# The strain along [0001] under uniaxial stress at which Zn4Te3Se (R3m) reaches a given minimum direct gap

To find the strain along [0001] under uniaxial stress at which Zn4Te3Se (R3m) has a minimum direct gap of 0.570 eV (within 0.006 eV), calculations were run with PBE using VASP 6.6.1. Within this data set, results can only be looked up at -1.5, -0.75, 0, +0.75 and +1.5 %.

A first run is made at 0 %. It gives 0.604 eV.

Too high so far. A second point is needed to find the direction, and the run at +0.75 % gives 0.572 eV. Since this falls within the tolerance, the search is complete.